The question is which share of P replaced by Sb brings the density of GaIn4P5 (Imm2) to 5.487 g/cm³, within 0.030 g/cm³. Calculations with PET-OMAD-S in UPET 0.3.1 answer it. The available settings are 0, 40, 60, 80 and 100 %. No others can be run.

The search starts at 60 %. The result is 5.434 g/cm³.

This undershoots the target. A second setting, 0 %, tests the direction. The result is 4.678 g/cm³.

Wrong direction. The next setting, 80 %, lies on the other side. It yields 5.566 g/cm³.

The search finds no suitable setting. 60 % and 80 % are adjacent, and 5.487 g/cm³ lies between their results. Both miss the tolerance. The best of the two is 60 %, at 5.434 g/cm³. A linear estimate places the target at about 68 %.